## The lattice parameter a of BeRh (CsCl type) as a function of share of Be replaced by Al

In this example, runs with LDA in Quantum ESPRESSO are made at different settings of share of Be replaced by Al until the lattice parameter a of BeRh (CsCl type) lies within 0.01 Å of 2.82 Å. Only the settings 0, 33.3, 66.7 and 100 % can be computed.

We begin at 0 %, which yields 2.73 Å.

Since the first run sat at the end of the available range and fell short of the target, the remaining candidates all lie on one side. 66.7 % is taken next and yields 2.89 Å.

A straight line through the last two points puts the target near 38 %. We run at 33.3 %, the nearest available setting, and obtain 2.82 Å.

This is within the tolerance, so the search ends.

The table that follows summarizes every run above, ordered as performed.

```
share replaced (%)  a (Å)
0                    2.73
66.7                 2.89
33.3                 2.82
```